Here we search 8 crystals with the zinc-blende structure for a band gap of 1.43 eV within 0.20 eV. We run HLE16 calculations in VASP 6.6.1, one candidate after the other. The structures used here had already been relaxed with another method, r2SCAN. The mean atomic mass of all candidates is known beforehand and is given in the table.

```
candidate  mean atomic mass (u)
ZnTe                      96.49
InSb                     118.29
GaSb                      95.74
BeS                       20.54
GaP                       50.35
BeTe                      68.31
BeO                       12.51
SiC                       20.05
```

Earlier results for crystals with the zinc-blende structure show that those with a higher mean atomic mass mostly have a smaller band gap. We use this to guide the choice. The first candidate is BeO, and its band gap comes out as 8.60 eV. Too high. We therefore choose InSb, with a higher mean atomic mass of 118.29 u, and obtain 0.00 eV. Drawing a straight line through the two latest results, we expect the target at a mean atomic mass of about 100.70 u. We take ZnTe, at 96.49 u, and obtain 2.12 eV. After three runs, the search ends without a match. The results so far, together with the rule that guided the search, place the wanted crystal at a mean atomic mass between 96.49 u and 118.29 u, but none of the untried candidates falls in that range. The closest result was that of ZnTe, at 2.12 eV.